The density of BaSrO2 (P-6m2) as a function of the share of Sr replaced by Ca

At which share of Sr replaced by Ca does the density of BaSrO2 (P-6m2) reach 5.33 g/cm³, within 0.02 g/cm³? We answer this with rigid-ion Morse calculations in LAMMPS. Runs can be carried out at 0, 33.3, 66.7 and 100 % but not in between or beyond these settings.

A first calculation at 33.3 % yields 5.49 g/cm³. The result lies above the target. To learn which way to go, we add a run at 100 %, which gives 5.15 g/cm³.

A linear estimate through the two most recent results points to about 65 %. At 66.7 %, the nearest setting available, we get 5.33 g/cm³. This is close enough to the target of 5.33 g/cm³, within the tolerance, and the search ends after three runs.